# Adjusting the pressure to set the minimum direct gap of AlP (zinc blende)

In this section, the pressure was sought at which the minimum direct gap of AlP (zinc blende) reached 3.39 eV to within 0.01 eV. The runs were made with LDA in ABINIT. Only the settings 0, 0.5, 1 and 1.5 GPa were open to calculation.

At 0 GPa, the first calculation yielded 3.25 eV.

A value that was too low came from the first run, which had used the outermost setting. This left settings on a single side, and the run with 0.5 GPa that came next gave 3.29 eV.

A straight line through the last two runs reached the target at about 1.75 GPa. The nearest available setting was 1.5 GPa, which gave 3.39 eV.

This lay within the tolerance of the target, and the search ended there after three runs.